### Finding a target mean nearest-neighbour distance among crystals that contain palladium

The search covers 14 crystals that contain palladium. Target: a mean nearest-neighbour distance of 2.6660 Å, within 0.0100 Å. Each run is one PW91 calculation in SIESTA for one candidate.

We already have the mean atomic mass for all candidates. They are listed here.

```
candidate      structure  mean atomic mass (u)
PdMoGe            P4/nmm                 91.67
InPd           CsCl type                110.62
LuZnAlPd           F-43m                 93.44
Pd2SiGe           Pmn2_1                 78.39
Cs2HgPdCl6        I4/mmm                 78.55
ZnPd              P4/mmm                 85.90
LaPd2As2          P4/mmm                100.32
LiPd2Sb          Heusler                 85.39
NiCuPdSn           F-43m                 86.84
AuPd3         Cu3Au type                129.06
Cs2HgPdI3Cl3        Fmm2                105.99
TiPd3         Cu3Au type                 91.78
Ni2PdPtSi4            Pm                 66.40
Pd3PtSi2Ge2           Pm                 89.47
```

Among crystals that contain palladium, earlier results link mean atomic mass and mean nearest-neighbour distance: those with a higher mean atomic mass mostly have a larger mean nearest-neighbour distance. This helps us pick. For LiPd2Sb, the first candidate, the mean nearest-neighbour distance is 2.7757 Å. The result is above the target. Next: a crystal with a lower mean atomic mass, namely Pd2SiGe (78.39 u). Result: 2.5091 Å. Since the result is too low, we choose a crystal with a higher mean atomic mass. This is Cs2HgPdCl6, at 78.55 u. Its result is 2.6609 Å. This crystal meets the target of 2.6660 Å. The search ends after three runs.